The task is to find the biaxial strain in the (0001) plane at which BN (P6_3/mmc) has a minimum direct gap of 4.931 eV, within 0.020 eV, using HSE06@PBE calculations in GPAW. The atoms sit where a prior relaxation with rev-vdW-DF2 placed them. Runs are possible at -2, -1, 0, +1 and +2 %, and at no other settings.

At 0 %, the starting point, the result is 4.843 eV. With the value too low and no direction yet known, the next calculation goes to −2 %. It returns 5.013 eV. A linear estimate puts the target at about −1.0 %. With −1 % as the closest available setting, the calculation returns 4.926 eV. This lands close enough to the target of 4.931 eV, and the search stops there.

Laid out in order, the runs described above look like this.

```
strain (%)	minimum direct gap (eV)
0	4.843
-2	5.013
-1	4.926
```